Searching among crystals that contain aluminium for a given formation energy

Which of the 14 crystals that contain aluminium has a formation energy of -1.259 eV/atom, within 0.100 eV/atom? We calculate the formation energy of one candidate after another with SevenNet-l3i5 in SevenNet. Earlier calculations provide the volume per atom for each of the candidates, which we collect in the table below.

| candidate | structure | volume per atom (Å³) |
|---|---|---|
| YAlPd | P-62m | 20.172 |
| AlAgAu | R3m | 17.290 |
| Ca3NbAlO7 | I4mm | 12.703 |
| Al5Cu2 | P6_3/mmc | 14.983 |
| Al2Cu3Ag3 | R-3m | 14.973 |
| Al3NiCuPt | P4mm | 13.412 |
| Sc2AlP3 | P-6m2 | 18.171 |
| AlGa3In2P6 | P3m1 | 22.586 |
| AlIn3As2P2 | R3m | 26.418 |
| YSc4Al2N7 | I4mm | 11.372 |
| Al2AsP | P-4m2 | 22.010 |
| TiAl3N4 | P-43m | 11.194 |
| LuScAl2O6 | P2_1/c | 11.265 |
| Ti2AlRu3 | P4/mmm | 14.325 |

Earlier results for crystals that contain aluminium show that those with a larger volume per atom mostly have a higher formation energy, and we use this to guide the choice of the next candidate. For the first candidate, YAlPd, the calculation gives -0.891 eV/atom. The result is too high, so we pick Sc2AlP3, which has a smaller volume per atom of 18.171 Å³. Its calculation gives -1.030 eV/atom. Drawing a straight line through the last two results, we expect the target near a volume per atom of 14.874 Å³. The closest remaining candidate is Al2Cu3Ag3 (14.973 Å³), which yields -0.050 eV/atom. This goes against the rule of thumb, since Al2Cu3Ag3 lands further from the target. Other things than the volume per atom matter too, and the search carries on. Since the result is above the target, we turn to a crystal with a smaller volume per atom, namely TiAl3N4 (11.194 Å³). It gives -1.287 eV/atom. We have therefore found the crystal in question and can stop here.